# How the pressure sets the product of resistivity and mean free path of AlRh (CsCl type)

Our aim is a product of resistivity and mean free path of 16.89 ×10⁻¹⁶ Ω m² for AlRh (CsCl type), within 0.01 ×10⁻¹⁶ Ω m², by choosing the pressure. We find the right setting through PBEsol calculations done with Quantum ESPRESSO. The settings open to us are limited to 0, 2.5, 5 and 7.5 GPa, so only these can be considered.

The first run, at 2.5 GPa, gives 16.96 ×10⁻¹⁶ Ω m². This is too high, and a single run does not tell us which way to go, so we make a second run at 5 GPa. It gives 16.92 ×10⁻¹⁶ Ω m². If we draw a straight line through the last two results, it meets the target near 6.9 GPa. We therefore run at 7.5 GPa, the closest available setting, and obtain 16.89 ×10⁻¹⁶ Ω m². Since this falls within the tolerance, the search ends after three runs.